Screening crystals of four elements by volume per atom

We search 12 crystals of four elements for a volume per atom of 26.94 Å³, within 0.80 Å³. Each candidate is calculated in turn with PET-OMAD-S in UPET.

The candidates and their known mean atomic mass are listed here.

```json
[
  {"candidate": "MgHfOs2C4", "structure": "P4mm", "mean atomic mass (u)": 78.9},
  {"candidate": "Y4MgZnSe8", "structure": "F-43m", "mean atomic mass (u)": 76.9},
  {"candidate": "AlGa4InAs6", "structure": "Cm", "mean atomic mass (u)": 72.5},
  {"candidate": "MgZr2BrN3", "structure": "P4/mmm", "mean atomic mass (u)": 47.0},
  {"candidate": "K2AgBiI6", "structure": "Fm-3m", "mean atomic mass (u)": 115.6},
  {"candidate": "NbIrW2O8", "structure": "Cmmm", "mean atomic mass (u)": 65.1},
  {"candidate": "Li4Al2CdPd", "structure": "R3m", "mean atomic mass (u)": 37.6},
  {"candidate": "Al2Ga2InAs5", "structure": "Cm", "mean atomic mass (u)": 68.3},
  {"candidate": "CaLi3GaTe4", "structure": "P-43m", "mean atomic mass (u)": 71.2},
  {"candidate": "Ga2In2SbAs3", "structure": "Cm", "mean atomic mass (u)": 89.5},
  {"candidate": "AlGaInSb3", "structure": "Cm", "mean atomic mass (u)": 96.1},
  {"candidate": "LaTiSO2", "structure": "P4/mmm", "mean atomic mass (u)": 50.2}
]
```

Earlier data on crystals of four elements show a trend. A higher mean atomic mass mostly comes with a larger volume per atom.

A first calculation on AlGaInSb3 gives 30.66 Å³. The result exceeds the target. We move to Ga2In2SbAs3, with a lower mean atomic mass of 89.5 u, and get 26.76 Å³. This crystal is the one that was looked for.